### Matching a required minimum direct gap within crystals of space group Pna2_1

Which of 11 crystals of space group Pna2_1 has a minimum direct gap of 1.9 eV, to within 0.1 eV? Each candidate is calculated in turn with PBEsol in Quantum ESPRESSO 7.5.

Each candidate's formation energy is already known from earlier work and is given in the table below.

| candidate | formation energy (eV/atom) |
|---|---|
| GaAlN2 | -1.0704 |
| MgSiSb2 | -0.0155 |
| Zn2NCl | -0.5264 |
| MgSiP2 | -0.4155 |
| CdP2 | -0.1159 |
| GaInN2 | -0.3125 |
| CdN2 | 0.6620 |
| ScGaN2 | -1.1694 |
| LiGaO2 | -2.0748 |
| MgSiN2 | -1.3096 |
| SiO2 | -2.8787 |

Candidates are picked using a trend seen in earlier results for crystals of space group Pna2_1, where a higher formation energy mostly goes with a smaller minimum direct gap.

CdN2 is tried first and gives 0.8 eV.

Too low, so MgSiSb2 is chosen next for its lower formation energy of -0.0155 eV/atom. Its result is 1.0 eV.

As the result is too low, the search moves to a lower formation energy, choosing Zn2NCl (-0.5264 eV/atom). This gives 2.1 eV.

Drawing a straight line through the two latest results gives a formation energy of about -0.4335 eV/atom. MgSiP2, with -0.4155 eV/atom, is the nearest of those remaining and gives 1.8 eV.

The search is complete after four runs, as this is the crystal sought.